Target: effective hole mass of 2.27 mₑ, within 0.08 mₑ, among 13 crystals of space group Cmm2. Method PBEsol, program unnamed, one candidate per run. Earlier calculations give the minimum direct gap of all candidates. They are collected in the following table.

| candidate | minimum direct gap (eV) |
|---|---|
| Mg2TaSb3O12 | 1.89 |
| SiGeSn2O8 | 1.46 |
| Ti2SiSnO8 | 1.64 |
| Ta2MoO8 | 1.62 |
| Mg2BiSb3O12 | 0.52 |
| Zr2SiSnO8 | 2.80 |
| SiGe2PbO8 | 0.76 |
| Nb2MoO8 | 1.74 |
| Zr2TiSiO8 | 2.19 |
| ZnCd3Se2S2 | 0.82 |
| Hf2SiGeO8 | 2.74 |
| MgCd3Se2S2 | 1.18 |
| Hf2SiSnO8 | 2.89 |

Previous results show that, for crystals of space group Cmm2, the minimum direct gaps and effective hole masses mostly rise together: a larger minimum direct gap goes with a larger effective hole mass. The choice was made accordingly. Starting with SiGe2PbO8, an effective hole mass of 1.44 mₑ is obtained. Too low. Next is Nb2MoO8, whose minimum direct gap is larger (1.74 eV). Result: 2.28 mₑ. This matches the target within the tolerance, and the search ends with this crystal.